Target mean nearest-neighbour distance for Ti3Nb2C2N3 (Imm2): a search over the biaxial strain in the (001) plane

To find the biaxial strain in the (001) plane for which the mean nearest-neighbour distance of Ti3Nb2C2N3 (Imm2) is 2.144 Å (within 0.002 Å), I ran a series of r2SCAN calculations in VASP 6.6.1. Only -2.25, -1.5, -0.75 and 0 % can be used as settings.

I started at 0 %, which gives 2.154 Å.

I found the value to be too high. As stretching a crystal usually moves its atoms apart, the next setting to try was -0.75 %, and it gave 2.145 Å.

That is close enough to the target of 2.144 Å, and no further runs were needed.